Goal: a shear modulus of 47.90 GPa, within 2.00 GPa, among 10 crystals that contain platinum. Candidates are run singly with PET-OMAD-S in UPET. The volume per atom of each candidate is known from earlier calculations and is listed below.

| candidate | volume per atom (Å³) |
|---|---|
| PdPtSe4 (Pca2_1) | 19.3 |
| Ag3PtSn4 (P2/m) | 21.8 |
| Ti3Al6CuPt2 (Imm2) | 14.8 |
| Ti4PdPt3Si2Sn2 (Cmm2) | 17.9 |
| MgHgPtSi (P6_3mc) | 17.5 |
| Al3Pt (P-6m2) | 15.6 |
| Cu5Pt (P2/m) | 12.1 |
| Cu2Pt (Immm) | 12.6 |
| K2PtC2 (P-3m1) | 23.3 |
| PtSi2 (fluorite) | 15.9 |

In earlier results for crystals that contain platinum, the volume per atom and the shear modulus mostly move in opposite directions. A candidate with a larger volume per atom is therefore expected to have a lower shear modulus. Candidate one, PdPtSe4, yields 18.88 GPa. The value is too low. Cu2Pt, whose volume per atom is smaller at 12.6 Å³, gives 48.77 GPa. That meets the target within the tolerance. This crystal is the one sought, and the search ends here.